At which shear strain between [001] and [010] does the mean nearest-neighbour distance of TiSi (Pnma) reach 2.4488 Å, within 0.0020 Å? We answer this with r2SCAN calculations in the unnamed plane-wave code. Runs are only possible at the settings 0, +2.25, +4.5 and +6.75 %.

A first run at 0 % yields 2.4762 Å. +2.25 % is tried next and gives 2.4648 Å. It was the only direction left, because the first run used an extreme setting and its value was too high. From a linear estimate the target lies at about +5.4 %. Running at the nearest setting, +4.5 %, yields 2.4480 Å. With 2.4480 Å at +4.5 %, the target of 2.4488 Å is reached after three runs.